# H5C9Cl (P-1): pressure needed for a given band gap

Target: band gap of 1.79 eV for H5C9Cl (P-1), within 0.04 eV. Setting to vary: pressure. Calculations with G0W0@PBE in VASP. Crystal structures: relaxed with r2SCAN+D3(BJ) first. The values here were calculated on those. We can compute at 0, 2, 4 and 6 GPa and at no other settings.

At 0 GPa the value is 2.60 eV. The value from the first run was too high. That run was already at an end of the available settings. So the search moves to the one side left. Next is 2 GPa, with 2.28 eV. By a straight line through the last two points, the target lies at about 5.1 GPa. The run at 6 GPa, the closest setting available, gives 1.80 eV. This is within the tolerance of the target. The search ends.